## Which biaxial strain in the (0001) plane gives NiRu (P3m1) the wanted strain normal to the plane

For NiRu (P3m1), the biaxial strain in the (0001) plane is sought that brings the strain normal to the plane to -0.9 %, within 0.1 %, using PBE calculations in Quantum ESPRESSO. No setting other than -1.6, -0.8, +0.8 and +1.6 % can be run.

Starting at -1.6 %, the value is 1.0 %. The current value is too high, and a crystal that is stretched in a plane usually gets thinner across it. This points to +0.8 % as the next setting. It gives -0.4 %.

A straight line through the last two runs reaches the target at about +1.66 %. The nearest available setting, +1.6 %, gives -0.9 %. That result meets the target of -0.9 % within the tolerance. The search stops after three runs.